The question is at which biaxial strain in the (001) plane the volume per atom of NaCrN2 (I-42d) reaches 13.59 Å³, within 0.02 Å³. I answered it with SevenNet-l3i5 calculations in SevenNet. Runs are restricted to the following settings: -1.6, -0.8, 0, +0.8 and +1.6 %.

At 0 %, the first calculation gives 13.53 Å³. So far the value is too low. The next setting follows from the fact that stretching a crystal usually gives it more volume, which points to +1.6 %. Its result is 13.71 Å³. A linear estimate from the last two points puts the target near +0.53 %. The closest setting that can be run is +0.8 %, and it gives 13.62 Å³. The target of 13.59 Å³ lies between the results for the neighbouring settings 0 % and +0.8 %, but neither is within the tolerance. The closer one is +0.8 %, at 13.62 Å³. A straight line between the two results reaches the target at about +0.53 %.